Using VASP with PBEsol, we search for the thickness of a film with (001) faces at which the work function of TaNi2 (I4/mmm) equals 5.132 eV, allowing 0.009 eV. Runs can be performed at 3.9, 7.8, 11.7 and 15.6 Å, but not at any intermediate setting.

We start at 11.7 Å, which gives 5.159 eV. That is above the target. A second run, at 3.9 Å, gives 4.983 eV and shows the direction. The results at 3.9 Å and 11.7 Å bracket the target. At 7.8 Å, between the two, we obtain 5.128 eV. This matches the target of 5.132 eV within the tolerance, so the search ends.